**A target effective electron mass among crystals that contain gallium**

Which of 15 crystals that contain gallium has an effective electron mass of 0.541 mₑ, within 0.020 mₑ? To find out, we calculate the effective electron mass with revPBE+D3(BJ) in CP2K 2026.2 for one candidate after another. All crystal structures were first relaxed with PBEsol, and the calculations were then done on those structures.

We already have the minimum direct gap of every candidate from earlier calculations. These values are:

| candidate | minimum direct gap (eV) |
|---|---|
| LiGaTeS (R3m) | 1.6 |
| Al3GaInP5 (Imm2) | 1.5 |
| NaGaTeS (R3m) | 1.0 |
| GaInN2 (Cm) | 0.6 |
| KGaTeS (R3m) | 0.8 |
| La4GaCuO8 (C2/m) | 0.5 |
| Al4GaAs4P (R3m) | 1.4 |
| AlGa2In2P5 (R3m) | 1.0 |
| La2AlGaO6 (I4/m) | 3.6 |
| Al3GaInAs5 (Imm2) | 1.0 |
| Al3GaInSb5 (Imm2) | 0.7 |
| Al2Ga2InAs5 (I-4m2) | 0.7 |
| Al4GaInN6 (P3m1) | 1.6 |
| AlGaIn2S6 (P-6m2) | 0.4 |
| AlGaCu2O4 (P-3m1) | 2.3 |

In earlier results for crystals that contain gallium, the effective electron mass was mostly larger when the minimum direct gap was larger. The next candidate is chosen with this in mind.

The search begins with NaGaTeS, and the result is 0.136 mₑ.

Since the value falls short of the target, AlGaCu2O4 was taken next because of its larger minimum direct gap of 2.3 eV. The result is 0.549 mₑ.

That matches the target of 0.541 mₑ, so this crystal is the one sought.